# Screening films that contain phosphorus for a chosen value of the work function

This section seeks, among 10 films that contain phosphorus, one whose work function is 5.163 eV within 0.050 eV. Each candidate is calculated in turn with r2SCAN in VASP. Earlier calculations give the mean nearest-neighbour distance of each candidate, as listed below.

| candidate | crystal structure | film | mean nearest-neighbour distance (Å) |
|---|---|---|---|
| In3AsP2(100) | I4/mmm | 3.9 Å | 2.5567 |
| MoP2(010) | Cmc2_1 | 22.3 Å | 2.2640 |
| Nb2PC(11-20) | P6_3/mmc | 8.2 Å | 2.2399 |
| CuP2(001) | P2_1/c | 10.3 Å | 2.2037 |
| ErP(001) | rock salt | 5.6 Å | 2.7587 |
| CrP2(100) | C2/m | 10.6 Å | 2.3028 |
| AlIn2SbP2(11-20) | P-3m1 | 7.6 Å | 2.5521 |
| P3N5(100) | Imm2 | 5.2 Å | 1.5634 |
| SrPd2P2(100) | I4/mmm | 6.3 Å | 2.4786 |
| TaNbP2(010) | Pmm2 | 14.9 Å | 2.4885 |

Earlier results for films that contain phosphorus show that those with a larger mean nearest-neighbour distance mostly have a smaller work function. This guides the choice among the candidates.

1. Starting with SrPd2P2(100), the calculation gives 3.713 eV.
2. Since the value is too low, a crystal with a smaller mean nearest-neighbour distance is chosen next. This is CuP2(001), with 2.2037 Å, and it gives 5.351 eV.
3. A straight line through the last two results puts the target at a mean nearest-neighbour distance of about 2.2353 Å. Of the candidates left, Nb2PC(11-20) comes nearest at 2.2399 Å, and it gives 4.101 eV.

Taken together, the three runs narrow the expected mean nearest-neighbour distance of the wanted crystal to the range between 2.2037 Å and 2.2399 Å, with 5.163 eV as the aim. None of the candidates not yet tried lies in that range, so the search stops here. The closest value obtained was 5.351 eV, for CuP2(001).